Here is how I searched 10 crystals of three elements for an effective hole mass of 0.494 mₑ, within 0.030 mₑ. The runs used LDA in VASP 6.6.1, one candidate at a time.

From earlier calculations, the candidates have the following band gaps.

```
candidate,structure,band gap (eV)
MgZn2S3,Cc,2.49
CsGe3P3,Pmc2_1,0.64
ZnCd3S4,P3m1,1.11
Zn5HgTe6,P3m1,0.49
BeTeO4,I-4,2.61
AlGa4As5,R3m,0.66
LiAlSe2,R-3m,1.42
B2CS,I-42d,1.20
AlInP2,P3m1,1.34
LuScO3,P3m1,3.68
```

Earlier results for crystals of three elements show that those with a larger band gap mostly have a larger effective hole mass. I used that to pick the next candidate. The first run was for BeTeO4. It gave an effective hole mass of 2.246 mₑ. The result was above the target. So I went to a smaller band gap and chose Zn5HgTe6 (0.49 eV). That gave 0.180 mₑ. A straight line through the two latest results hits the target at a band gap of about 0.81 eV. The best match left is AlGa4As5, at 0.66 eV, and it gave 0.101 mₑ. That didn't follow the rule. The result for AlGa4As5 moved away from the target, so more than band gap matters here. I kept going. Because the value is below the target, we look for a larger band gap and take AlInP2 (1.34 eV). Its result is 0.296 mₑ. Too low. Next was LiAlSe2, with a larger band gap of 1.42 eV. The result was 0.477 mₑ. That matches 0.494 mₑ within the tolerance. This is the one. It took five runs.